For Hg2AsI (R3m), I searched for the biaxial strain in the (0001) plane that gives a strain normal to the plane of -0.72 % within 0.09 %, using PBEsol in VASP 6.6.1. There are no runs outside -1.6, -0.8, +0.8 and +1.6 %, so intermediate settings cannot be checked.

The initial calculation at +1.6 % gives -0.92 %. Current result: too low. A crystal that is stretched in a plane usually gets thinner across it, so the correction points one way, and -0.8 % is the next run. It gives 0.47 %.

Between -0.8 % and +1.6 % the value crosses the target, so +0.8 % comes next. It gives -0.46 %. No setting hits the target. +0.8 % and +1.6 % are neighbours and bracket -0.72 %, but neither result is within the tolerance. The closest is +1.6 %, at -0.92 %. Linear interpolation between the two puts the target at about +1.25 %.